The aim is to find, among 9 crystals of space group P4/mmm, one with a transverse speed of sound of 2.292 km/s within 0.070 km/s. Candidates are calculated one by one using MACE-MPA-0 in MACE.

For reference, the table below lists the mean nearest-neighbour distance of every candidate, taken from earlier calculations.

```
candidate   mean nearest-neighbour distance (Å)
Ti2NbRu3                                   2.67
Ge4Te3Se                                   2.92
Ba3ZrPb2O9                                 2.32
Co2PdIrSi8                                 2.35
Fe2Ni3Pt                                   2.54
TaNbRu2                                    2.73
Ru2SiGe                                    2.56
TiTaCN                                     2.18
LiMgH2                                     2.03
```

Among crystals of space group P4/mmm, a larger mean nearest-neighbour distance has mostly gone with a lower transverse speed of sound in earlier results. The search uses this to decide which candidate to try. The calculation for LiMgH2, the first candidate, yields a transverse speed of sound of 4.486 km/s. Too high. The next choice is TaNbRu2, whose mean nearest-neighbour distance of 2.73 Å is larger, and it yields 2.317 km/s. As this falls within the tolerance, the search ends with this crystal after two runs.